Calculations with PET-OMAD-S in UPET 0.3.1 are used to identify which of 12 crystals that contain magnesium has a Debye temperature of 640 K, to within 20 K. They are done one candidate at a time.

Earlier calculations give the mean nearest-neighbour distance for each candidate, as shown below.

| candidate | mean nearest-neighbour distance (Å) |
|---|---|
| MgBeTe4 (P2_1/c) | 2.6807 |
| Mg2Zn4Te3S3 (Cm) | 2.4361 |
| Mg3ZnW4N8 (C2/m) | 2.1236 |
| Mg3Hg (Cu3Au type) | 3.0842 |
| CaMg2SbAs (P-3m1) | 2.8107 |
| Mg8Te3Se4S (R-3m) | 2.7676 |
| Mg5Ge3H (I4/mcm) | 2.3333 |
| MgCO3 (R-3c) | 1.4522 |
| Mg3ZnGe2O8 (R-3m) | 1.8702 |
| Mg4Te3Se (Cm) | 2.6831 |
| MgZnO2 (R-3m) | 2.1123 |
| MgSnO3 (R-3) | 2.0436 |

The choice is guided by earlier results for crystals that contain magnesium, which show that those with a larger mean nearest-neighbour distance mostly have a lower Debye temperature.

Starting with CaMg2SbAs, the Debye temperature is found to be 320 K. Since the value lies below the target, MgZnO2 follows, with its smaller mean nearest-neighbour distance of 2.1123 Å. It yields 635 K. This agrees with the target of 640 K within the tolerance, which identifies the crystal sought after two runs.